The band gap across crystals of space group R3m that contain oxygen: a search for a set value

The task is to find which of 12 crystals of space group R3m that contain oxygen has a band gap of 0.7 eV, within 0.1 eV. The band gap is calculated for one candidate at a time with PBEsol in Quantum ESPRESSO. The table below lists the formation energy of each candidate, taken from earlier calculations.

| candidate | formation energy (eV/atom) |
|---|---|
| ZrHfGe2O6 | −2.51 |
| Sr2ZrHfO6 | −3.40 |
| LiMg5O3F5 | −3.04 |
| MgGa2O4 | −2.20 |
| TiSi3O8 | −2.89 |
| Sc2O3 | −3.51 |
| Mg2Zn2CdO5 | −1.82 |
| TiZnNi3SiO8 | −1.72 |
| MgScZnAl3O8 | −2.92 |
| Zn2Ga2CdO6 | −1.54 |
| MgZnAl3GaO8 | −2.67 |
| HgO | −0.22 |

Earlier results show that for crystals of space group R3m that contain oxygen the band gap is mostly smaller when the formation energy is higher. The choice of candidates follows this trend.

The search begins with TiSi3O8, which gives 4.3 eV. The result is too high. The next candidate therefore has a higher formation energy: HgO, at −0.22 eV/atom, which gives 0.0 eV. As the result lies below the target, Zn2Ga2CdO6 is chosen next for its lower formation energy of −1.54 eV/atom. It yields 0.3 eV. The result is too low. The next candidate therefore has a lower formation energy: TiZnNi3SiO8, at −1.72 eV/atom, which gives 0.7 eV. With this result the target of 0.7 eV is met within the tolerance, and the search among the crystals ends here.